Finding the strain along [100] under uniaxial stress that gives CoNi2Si6 (I4/mmm) the right volume per atom

Calculations with PBE in VASP are used to track down the strain along [100] under uniaxial stress at which the volume per atom of CoNi2Si6 (I4/mmm) comes to 13.229 Å³, allowing a margin of 0.008 Å³. Runs are available at -1, 0, +1 and +2 % and at no other settings.

To begin with, a run at 0 % gives 13.124 Å³.

So far the result is too low. Physics offers a guide here: stretching a crystal usually gives it more volume. Following that hint, the next run uses +2 % and yields 13.233 Å³.

This is within the tolerance of the target value, so no further runs are needed.